This section asks which of 15 crystals of space group Amm2 reaches a shear modulus of 32 GPa, to within 2 GPa. Candidates are calculated one by one with EAM in LAMMPS 22 Jul 2025. Earlier calculations provide the mean nearest-neighbour distance of the candidates. The following table summarises them.

| candidate | mean nearest-neighbour distance (Å) |
|---|---|
| Fe3CoNiPd | 2.54 |
| Co2Ni2PdPt3 | 2.60 |
| AgAu2Pd2Pt | 2.78 |
| Fe7Co5NiPt | 2.45 |
| Fe4CoNi2Pd | 2.53 |
| Fe6CoPt | 2.45 |
| TiAl4Cu | 2.78 |
| Fe6CoPd | 2.47 |
| TiTaMo4 | 2.74 |
| CoNi2Pd3 | 2.60 |
| Co4NiPd3 | 2.54 |
| Cu3AgPt2 | 2.62 |
| Fe6CoNi | 2.46 |
| Ti3Ag5 | 2.88 |
| Fe3Co4Ni | 2.51 |

Earlier results for crystals of space group Amm2 point to a relation between mean nearest-neighbour distance and shear modulus. A larger mean nearest-neighbour distance mostly comes with a lower shear modulus. The search is guided by this relation. Beginning with Fe6CoPt, the calculated shear modulus is 85 GPa. Since the result is too high, Ti3Ag5 is chosen next for its larger mean nearest-neighbour distance of 2.88 Å. It yields 33 GPa. This value is within the tolerance. The search thus ends after two runs with this crystal.